# The refractive index across crystals of space group P1: finding a match

In this exercise we look among 13 crystals of space group P1 for one with a refractive index of 3.12, within 0.05. The refractive index is calculated for one candidate at a time with PBEsol in the unnamed plane-wave code. The following table shows the band gap for each candidate, as obtained in earlier calculations.

```
candidate	band gap (eV)
TiGe3N4O2	2.88
SiGe3O8	3.96
TaV3O10	1.80
ZrHf2Si3N8	2.60
Li2ZnGeTe2Se2	1.29
Al3GaIn2N6	1.96
SiGeO4	4.33
KNaLi6Pb2O8	1.57
Ti3GeN4O2	2.25
Y5In3O12	3.04
Ge3Se4O2	1.29
ZrSi3Ge2O12	4.29
AlAgSiTe3Se	1.20
```

Earlier results for crystals of space group P1 show that those with a larger band gap mostly have a lower refractive index, and we use this to guide the choice of candidates.

As a first candidate we take TiGe3N4O2, which gives 2.13.

That falls short of the target, so we move to AlAgSiTe3Se, which has a smaller band gap of 1.20 eV. The calculation gives 3.15.

With this result the search is over, because this crystal is the one being sought.